To find which of 10 crystals that contain gallium came to a band gap of 0.724 eV, within 0.070 eV, candidates were calculated singly in CP2K 2026.2 with PBE. The crystal structures had been relaxed with PBEsol before these calculations. Below, the already known mean atomic mass is listed for every candidate.

```
candidate    structure  mean atomic mass (u)
ScGa2InN4        P-42m                 44.41
Al2Ga2Se5S          Cm                 62.03
GaBiO3            Imma                 65.34
Sr2GaSbO6         I4/m                 46.27
Al4GaInSb6        P3m1                 85.25
ScGaN2            P3m1                 35.67
Li2GaRh          F-43m                 46.63
Al2GaBSbAs5        R3m                 63.09
Ga3In2As5          R3m                 81.34
Al3GaSbAs3        Ima2                 62.15
```

For crystals that contain gallium, earlier results indicated that the band gap was mostly smaller where the mean atomic mass was higher. This rule guided the search.

First, Al3GaSbAs3 was taken, giving a band gap of 0.534 eV. A candidate with a lower mean atomic mass was needed because the result was too low. Al2Ga2Se5S, with 62.03 u, gave 0.748 eV. The crystal therefore met the requirement, and the search stopped here.